Among 10 crystals that contain platinum, one is sought whose mean nearest-neighbour distance equals 2.472 Å, to within 0.010 Å. Candidates are calculated one after another with optB86b-vdW, using VASP. For all candidates, the mean atomic mass is available beforehand and appears in the table that follows.

| candidate | structure | mean atomic mass (u) |
|---|---|---|
| SrPt6B2 | P6/mmm | 142.19 |
| SrGa2Pt3 | P6/mmm | 135.38 |
| CoPtW2 | Pmm2 | 155.42 |
| CoPt | WC type | 127.01 |
| NiPt2Sn | P4/mmm | 141.89 |
| Al2Pt | antifluorite | 83.01 |
| PdPtSiGe | Pmn2_1 | 100.55 |
| Pt3Re | I4/mmm | 192.86 |
| Pt3TeSe5 | P3m1 | 123.08 |
| NiPtSiGe | Pmn2_1 | 88.62 |

For crystals that contain platinum, the mean atomic mass and the mean nearest-neighbour distance have been found to rise together in most cases, which informs the selection of the next candidate.

1. For SrGa2Pt3, the first candidate, the mean nearest-neighbour distance is found to be 2.693 Å.
2. As the result is too high, NiPtSiGe is chosen next, its mean atomic mass of 88.62 u being lower. It produces 2.385 Å.
3. The last two results, taken along a straight line, suggest a mean atomic mass near 101.83 u. Among those not yet calculated, PdPtSiGe comes closest at 100.55 u. Its result is 2.467 Å.

This crystal thus satisfies the condition of the search, which ends here.